The task is to find the pressure at which the lattice parameter a of Ni2SnBi (P-6m2) reaches 3.96 Å, within 0.01 Å. We answer this with PBEsol calculations in the unnamed code. Calculations are available only at the following settings: 0, 4, 8 and 16 GPa.

The search begins with a run at 8 GPa, which gives 3.93 Å. The next run uses 4 GPa. It was chosen because the value so far is too low and because pressure usually shortens the lattice parameters. The result is 3.96 Å. That is close enough to 3.96 Å to fall within the tolerance, and the search stops after two runs.